The aim is to establish the biaxial strain in the (001) plane for which the in-plane stress of GaInSeS (Pmn2_1) lies within 0.1 GPa of 0.5 GPa. To this end, runs at several settings were made with r2SCAN in VASP. Calculations can be performed only at the following settings: -2, -1, +1 and +2 %.

At -2 %, the starting point, the result is -1.3 GPa. The next run uses -1 % and gives -0.6 GPa. This setting was chosen because the value so far was too low, and more stretching needs more tensile stress. On a linear estimate from the preceding two runs, the target should be met near +0.6 %. The next run is at +1 %, the nearest setting available, and gives 0.5 GPa. It agrees with the target of 0.5 GPa within the tolerance, which concludes the search.